# Finding a crystal with a set band gap among crystals that contain sulfur

Of 14 crystals that contain sulfur, we looked for one with a band gap of 2.7 eV to within 0.1 eV, calculating the band gap with sX-LDA in VASP for one candidate at a time. Before these calculations, the crystal structures were relaxed with HSE06.

The mean atomic mass was already known for each candidate and is listed below.

```
candidate           mean atomic mass (u)
Ga2CuPS2 (I-4m2)                      50
RhSbS (P2_13)                         86
LaLuS3 (Pnma)                         82
Cu2HgGeS4 (I-42m)                     66
In2S3 (R-3c)                          65
Al3GaAg4S8 (C2)                       52
CdHgS2 (Pna2_1)                       94
CuAgHgGeS4 (I-4)                      72
AgGaS2 (I-42d)                        60
AlAgS2 (I-42d)                        50
Li2ScInS4 (P222_1)                    38
MgHgS2 (Cm)                           72
SnS2 (I-42d)                          61
AlGa3Ag4S8 (C2)                       58
```

The choice was guided by earlier results for crystals that contain sulfur: a higher mean atomic mass mostly went with a smaller band gap.

1. The search began with Li2ScInS4, at 3.3 eV.
2. The result was above the target, so AlAgS2 came next, at a higher mean atomic mass of 50 u. It gave 2.9 eV.
3. A linear estimate from the last two results gave a mean atomic mass of about 56 u. The closest remaining candidate was AlGa3Ag4S8 (58 u), which gave 2.3 eV.
4. Following a straight line through the last two points to a mean atomic mass of about 53 u, we chose Al3GaAg4S8 (52 u). The result was 2.7 eV.

This crystal was the one sought, which ended the search.